Which of these 12 crystals of space group I-4 has a volume per atom of 21.56 Å³, to within 0.70 Å³? We work through them one at a time with LDA in GPAW.

For every candidate we already know the mean atomic mass. It is listed below.

```json
[
  {"candidate": "Mg2SiSnAs4", "mean atomic mass (u)": 62},
  {"candidate": "YAl2InN4", "mean atomic mass (u)": 39},
  {"candidate": "AlCuHg2Se4", "mean atomic mass (u)": 101},
  {"candidate": "MgCdSn2P4", "mean atomic mass (u)": 62},
  {"candidate": "Hf2SiGeO8", "mean atomic mass (u)": 49},
  {"candidate": "In2CdSe4", "mean atomic mass (u)": 94},
  {"candidate": "TiHg2Se4", "mean atomic mass (u)": 109},
  {"candidate": "AlPO4", "mean atomic mass (u)": 20},
  {"candidate": "NaAg2PS4", "mean atomic mass (u)": 50},
  {"candidate": "Mg2SiPbP4", "mean atomic mass (u)": 51},
  {"candidate": "Si5GeN8", "mean atomic mass (u)": 23},
  {"candidate": "Hg2SnSe4", "mean atomic mass (u)": 119}
]
```

Among crystals of space group I-4, a higher mean atomic mass mostly goes with a larger volume per atom, according to earlier results. This tells us where to look first.

We start with MgCdSn2P4, which gives 24.19 Å³. The result is above the target. We move to a lower mean atomic mass and pick Hf2SiGeO8 (49 u), which gives 9.76 Å³. That is too low, so next we take a crystal with a higher mean atomic mass: Mg2SiPbP4, whose mean atomic mass is 51 u. It gives 22.78 Å³. Above target, so we go to NaAg2PS4, whose mean atomic mass is lower at 50 u. Result: 21.09 Å³. That is close enough to 21.56 Å³, and this crystal is the one we were after.